The task was to find, by calculation with LDA in SIESTA, the share of Se replaced by S at which GeSnTeSe (R3m) has a lattice parameter c of 7.36 Å within 0.01 Å. Keep in mind that we can run it at 0, 33.3, 66.7 and 100 %, and at no other setting.

At 66.7 %, the first calculation gave 7.26 Å. That is too low, and from one run alone it isn't clear which way to go, so the second run was at 0 %. It gave 7.36 Å. That meets the target within the tolerance, so there was no need to go further. In all, the search used two runs.